The question here is at which biaxial strain in the (001) plane the volume per atom of TiSiO4 (Pmma) reaches 20.870 Å³, within 0.010 Å³, and we answer it with PBE calculations in Quantum ESPRESSO. Keep in mind, though, that runs are possible at 0, +0.75, +1.5 and +2.25 % and nowhere in between.

Beginning at +2.25 %, the result is 21.014 Å³. What we have so far is too high. Physics helps here: stretching a crystal usually gives it more volume. Following that, the next setting is +1.5 %, and it gives 20.942 Å³. A straight line through the last two runs reaches the target at about +0.75 %. The nearest setting we can use is +0.75 %, and it gives 20.866 Å³. This lands close enough to 20.870 Å³, so we are done after three runs.